## Search over shear strain between [110] and [001] for a wanted mean nearest-neighbour distance of Sr2TiRuO6 (P4/mmm)

The question addressed is which shear strain between [110] and [001] gives Sr2TiRuO6 (P4/mmm) a mean nearest-neighbour distance of 2.108 Å to within 0.001 Å. The answer comes from a series of r2SCAN calculations in VASP. Calculations are limited to a fixed set of settings, namely 0, +1.8, +3.6 and +5.4 %.

A first calculation at 0 % yields 2.114 Å. With the starting setting at the edge of what is available and its result above the target, the search can only proceed in one direction. It moves to +3.6 %, where the calculation returns 2.108 Å. The value is close enough to the target, and the workflow ends the search at this point.